Target: a work function of 3.55 eV ± 0.04 eV, among 10 films with (001) faces. Each work function is calculated individually with PBE in SIESTA 5.4.2. Previous calculations provide the mean nearest-neighbour distance of every candidate, as listed below.

```
candidate,crystal structure,film,mean nearest-neighbour distance (Å)
PdF2(001),rutile,5.2 Å,1.9996
VNi2(001),Immm,18.8 Å,2.5101
Al4Ni3(001),C2/m,9.0 Å,2.4114
Cu(001),fcc,3.6 Å,2.5142
W2Mo(001),I4/mmm,9.5 Å,2.6700
W(001),bcc,9.6 Å,2.6840
Y2SnSb3(001),–,"9 Å, Y at the surface",3.0572
Zn3HgPt2(001),–,"7 Å, Hg at the surface",2.5799
FeNi(001),–,"9 Å, Fe at the surface",2.4205
Ni(001),fcc,10.5 Å,2.4559
```

Among films with (001) faces, a larger mean nearest-neighbour distance has mostly gone with a smaller work function in earlier results. The search uses this to pick candidates.

Starting with Ni(001), we obtain a work function of 4.44 eV. That is too high, so a crystal with a larger mean nearest-neighbour distance comes next: W(001), with a mean nearest-neighbour distance of 2.6840 Å. It gives 3.57 eV. This crystal meets the target of 3.55 eV within tolerance, so the search stops.